### Searching crystals of space group P3m1 for a target volume per atom

Using PBE+SOC in the unnamed plane-wave code, I calculate the volume per atom of 8 crystals of space group P3m1 one at a time until one gives 27.6 Å³ within 0.4 Å³.

I already have the mean atomic mass for every candidate, as listed here.

```json
[
  {"candidate": "GeSn3C2", "mean atomic mass (u)": 75.46},
  {"candidate": "NaAuCl2", "mean atomic mass (u)": 72.72},
  {"candidate": "NaCuCl2", "mean atomic mass (u)": 39.36},
  {"candidate": "CdHgTeSe", "mean atomic mass (u)": 129.89},
  {"candidate": "Al2GaSb3", "mean atomic mass (u)": 81.49},
  {"candidate": "Zn2SeS", "mean atomic mass (u)": 60.45},
  {"candidate": "Si3GeC2", "mean atomic mass (u)": 30.15},
  {"candidate": "Cd2SeS", "mean atomic mass (u)": 83.96}
]
```

My choice was guided by earlier results for crystals of space group P3m1. In these, a higher mean atomic mass mostly comes with a larger volume per atom.

For CdHgTeSe, the first candidate, I get 33.2 Å³. The result is too high. I move to a lower mean atomic mass and try Cd2SeS (83.96 u), which gives 27.8 Å³. It matches the target of 27.6 Å³, so the search ends with this crystal.